### Looking through crystals that contain silicon for the target density

This search covers 14 crystals that contain silicon. The aim is a density of 3.563 g/cm³, within 0.300 g/cm³, calculated with PBE in Quantum ESPRESSO, one crystal after another. The table below gives the mean atomic mass, known in advance, for each candidate.

```
candidate           mean atomic mass (u)
MgIn2SiO6 (P-6m2)                  37.80
PdPt2RuSi4 (Pm)                    88.75
NaAlSi2O6 (C2/c)                   20.21
SnGeSiC (Pmm2)                     57.86
CoSi (CsCl type)                   43.51
Ti8Si5Ge3 (Cm)                     46.33
Co4RuSi10 (C2/m)                   41.18
TiSi4C5 (I-4m2)                    22.03
Zr2Si3Ge (C2/m)                    56.56
ZrSiS4 (Cmmm)                      41.26
W2MoSi6 (C2/m)                     70.24
SiPbC2 (P6_3mc)                    64.83
Ti2Pt2SiGe (P-4m2)                 97.77
Y2Re4SiGeC2 (Amm2)                104.74
```

Within crystals that contain silicon, earlier results show that a higher mean atomic mass mostly means a higher density. The search relies on this rule for these crystals only.

MgIn2SiO6 goes first, with a density of 5.341 g/cm³.

That is too high, so we move to a crystal with a lower mean atomic mass: NaAlSi2O6, at 20.21 u. It gives 3.212 g/cm³.

Linear estimate: a mean atomic mass of about 23.11 u. Nearest remaining candidate: TiSi4C5 (22.03 u). Result: 3.315 g/cm³.

This is the crystal we want, and the search ends.